We look for a crystal among 10 crystals of space group Pc whose density is 5.30 g/cm³, within 0.20 g/cm³. The density is calculated with SevenNet-0, using SevenNet 0.13.0, for one candidate after the other. The table below lists the mean atomic mass of each candidate, which is already known.

| candidate | mean atomic mass (u) |
|---|---|
| TiVO4 | 27 |
| Li2Ga2SO3 | 29 |
| Cd2SiSnN4 | 53 |
| ZrHfSe4 | 98 |
| TaNbN2 | 75 |
| Li2AlGaO4 | 22 |
| Mg2SiSnN4 | 31 |
| HfGeO4 | 53 |
| Zn2SiGeN4 | 36 |
| ZrTiO4 | 34 |

We can narrow the search with a trend seen in earlier results for crystals of space group Pc: those with a higher mean atomic mass mostly also have a higher density.

1. The first candidate is ZrHfSe4, with a density of 6.86 g/cm³.
2. Too high. The next choice is TaNbN2, with a lower mean atomic mass of 75 u, and it yields 11.36 g/cm³.
3. With TaNbN2, the value moved away from the target. The rule of thumb does not hold here, which means the mean atomic mass is not all that counts. We continue. Since the result is above the target, we look for a lower mean atomic mass. TiVO4, at 27 u, gives 4.26 g/cm³.
4. Drawing a straight line through the previous two points, the target should be near a mean atomic mass of 34 u. The nearest remaining candidate is ZrTiO4, at 34 u, which gives 4.96 g/cm³.
5. The linear estimate from the last two results is a mean atomic mass of about 37 u. The closest remaining candidate is Zn2SiGeN4, with 36 u, and it yields 5.36 g/cm³.

This result meets the tolerance, so this crystal is the one we wanted.